A search over crystals of space group I-42m for a given formation energy

The task is to pick out, from 12 crystals of space group I-42m, a crystal whose formation energy is -3.4203 eV/atom within 0.1000 eV/atom. Each candidate is calculated in turn with PBEsol, using VASP. Earlier calculations give the volume per atom for every candidate, as follows:

```json
[
  {"candidate": "KAg2SbTe4", "volume per atom (Å³)": 35.11},
  {"candidate": "HfMnCu2S4", "volume per atom (Å³)": 19.39},
  {"candidate": "AlGa2InP4", "volume per atom (Å³)": 21.40},
  {"candidate": "ZrHf2SiO8", "volume per atom (Å³)": 10.47},
  {"candidate": "LaYAl2O6", "volume per atom (Å³)": 10.42},
  {"candidate": "GaCd2AgS4", "volume per atom (Å³)": 22.83},
  {"candidate": "SrMgTi2O6", "volume per atom (Å³)": 10.95},
  {"candidate": "AlCu2AgTe4", "volume per atom (Å³)": 26.94},
  {"candidate": "HfTa3Se8", "volume per atom (Å³)": 21.44},
  {"candidate": "Ag2HgSiTe4", "volume per atom (Å³)": 30.60},
  {"candidate": "Pd4SeO3", "volume per atom (Å³)": 14.30},
  {"candidate": "LaSn2O6", "volume per atom (Å³)": 14.34}
]
```

The choice was guided by earlier results for crystals of space group I-42m, where those with a larger volume per atom mostly had a higher formation energy.

1. The first calculation, for HfMnCu2S4, gave -0.7367 eV/atom.
2. The result lies above the target. The next candidate was ZrHf2SiO8, with a smaller volume per atom of 10.47 Å³, and it gave -3.4272 eV/atom.

That matches the target of -3.4203 eV/atom within the tolerance, so this is the crystal I was looking for. It took two runs to find it.